The mean nearest-neighbour distance of Ag2IBr (C2/m) is calculated at several values of shear strain between [010] and [100] with SevenNet-l3i5 in SevenNet 0.13.0, until it reaches 2.861 Å to within 0.001 Å. The settings open to calculation are limited to 0, +1.2, +2.4 and +3.6 %.

The search begins at 0 %, which gives 2.877 Å. A value above the target from the first run, taken at an end of the range, leaves only one direction open. Next in that direction is +2.4 %, with a result of 2.867 Å. A straight line through the last two runs reaches the target at about +3.8 %. The nearest available setting is +3.6 %, which gives 2.861 Å. This lies within the tolerance, so the search ends here.